Among 9 films with (110) faces that contain germanium, the aim is to find one whose work function is 3.74 eV, within 0.03 eV. Each candidate is calculated in turn with PBE using GPAW.

Earlier calculations provide the mean nearest-neighbour distance for all candidates, shown in the table.

```
candidate,crystal structure,film,mean nearest-neighbour distance (Å)
W5Si5Ge3C2(110),–,"12 Å, C at the surface",2.2965
PtW2Si2Ge(110),–,"9 Å, Pt at the surface",2.6094
LiGe(110),I4_1/a,10.5 Å,2.6431
YGe(110),Cmcm,12.0 Å,2.8096
WMoSi2Ge2(110),P4mm,4.6 Å,2.5499
LiMgAgGe(110),–,"9 Å, Mg at the surface",2.7265
LiAgPdGe(110),–,"9 Å, Pd at the surface",2.6222
MoSiGe(110),I4mm,11.6 Å,2.5838
ScVGe4(110),F222,4.4 Å,2.6054
```

Among films with (110) faces that contain germanium, a larger mean nearest-neighbour distance has mostly gone with a smaller work function in earlier results, and the search uses this as a guide.

Starting with WMoSi2Ge2(110), the work function comes out at 4.54 eV.

Since the value is too high, the search turns to a larger mean nearest-neighbour distance, choosing LiMgAgGe(110) (2.7265 Å). It gives 3.68 eV.

The value falls short of the target. Next is LiGe(110), which has a smaller mean nearest-neighbour distance (2.6431 Å), and it gives 3.73 eV.

That matches the target of 3.74 eV, and the search stops with this crystal.